# Determination of the biaxial strain in the (001) plane at which ZrHfO4 (P-4m2) attains a specified in-plane stress

Which biaxial strain in the (001) plane gives ZrHfO4 (P-4m2) an in-plane stress of 3.938 GPa, to a tolerance of 0.800 GPa? Runs with PBE in CP2K settle the question. The settings open to calculation are restricted to -1.5, -0.75, +0.75 and +1.5 %.

The search begins at −1.5 %, which gives −8.847 GPa.

The value so far is too low. Since more stretching needs more tensile stress, the next setting is −0.75 %, which gives −4.313 GPa.

A linear estimate from the last two results places the target near +0.61 %. The closest setting that can be used is +0.75 %, which yields 4.112 GPa.

That result lies within the tolerance, and the search is complete.